# Matching a target effective hole mass within single layers

To find a crystal among 9 single layers with an effective hole mass of 0.420 mₑ to within 0.100 mₑ, sequential GLLB-SC calculations were carried out in GPAW. The geometries were taken from an earlier relaxation with r2SCAN. Prior calculations supplied the minimum direct gap for the candidates, which is tabulated as follows.

```
candidate  minimum direct gap (eV)
Ga2SeS                        3.69
BaIn2Te4                      1.52
BaBi2Te4                      2.32
GaInTe2                       2.21
GaInS2                        3.31
GaInSe2                       2.67
In2SeS                        2.95
Ga4TeSe2S                     2.41
ZrPtSe3S                      1.29
```

Previous results on single layers showed the minimum direct gap and the effective hole mass mostly rising together, those with a larger minimum direct gap having a larger effective hole mass. This guided the search.

First, 4.037 mₑ was obtained for In2SeS. The value lay above the target, and the search moved to a smaller minimum direct gap. The candidate BaIn2Te4, with a minimum direct gap of 1.52 eV, gave 0.365 mₑ. The search among crystals ended here, as this candidate matched the target within the tolerance.